Crystals that contain zirconium screened for a given minimum direct gap

Among 14 crystals that contain zirconium, we looked for a crystal with a minimum direct gap of 4.2 eV, within 0.1 eV. Each candidate was calculated separately with PBE in GPAW. We started from the formation energy of the candidates, which earlier calculations had already provided, as given below.

| candidate | formation energy (eV/atom) |
|---|---|
| ZrHfSiGeS8 (I-4) | -0.84 |
| PbZrO3 (R3m) | -2.49 |
| Zr2HfTiS8 (C2/m) | -1.49 |
| Zr2SiGeO8 (Cmm2) | -2.62 |
| BaSrZr2O6 (I-42m) | -3.28 |
| ZrO2 (fluorite) | -3.38 |
| Zr3Sn3N8 (Imm2) | -0.58 |
| Zr3HfO8 (P-42m) | -3.42 |
| Zr2Rh2BiSb (R3m) | -0.86 |
| SrZrHfSnO6 (R3m) | -2.87 |
| ZrHf2SnO8 (P-42m) | -2.95 |
| ZrTiO4 (P2_1/m) | -3.17 |
| Zr2HfSi3C6 (P31m) | -0.04 |
| Sr2ZrSnS6 (P-3m1) | -1.31 |

We used a trend seen in earlier results for crystals that contain zirconium: a higher formation energy mostly went with a smaller minimum direct gap.

We started with Zr2Rh2BiSb, which gave 1.4 eV. Because the last result was too low, BaSrZr2O6, with a lower formation energy of -3.28 eV/atom, was calculated next and gave 3.5 eV. The result was below the target, and we moved to a lower formation energy with Zr3HfO8 (-3.42 eV/atom), which gave 4.2 eV. This crystal met the requirement, and no further candidates were checked.